**A crystal with the wanted mean nearest-neighbour distance among crystals that contain tantalum**

I search 9 crystals that contain tantalum for a mean nearest-neighbour distance of 2.237 Å, within 0.020 Å. Each candidate gets its own PET-OMAD-S calculation in UPET 0.3.1. The mean atomic mass is known for all candidates, as listed below.

```
candidate   structure  mean atomic mass (u)
Ta2PtWSi4          Pm                   107
Ta5Nb            P2/m                   166
TaAl2Ru        I4/mmm                    84
TaNb3CN3         Pmm2                    64
TiTa3C4         Pm-3m                    80
Ti2TaW3          P3m1                   138
HfTa2Si3C6       P3m1                    58
TaW            P4/mmm                   182
Hf2TaNbC4        P4mm                    85
```

Earlier results for crystals that contain tantalum show that those with a higher mean atomic mass mostly have a larger mean nearest-neighbour distance, and I use that to guide the choice.

1. For TaW, the first candidate, the mean nearest-neighbour distance comes out at 2.770 Å.
2. Since the result lies above the target, I pick Hf2TaNbC4, whose mean atomic mass is lower at 85 u. It gives 2.230 Å.

So the answer is Hf2TaNbC4, with 2.230 Å.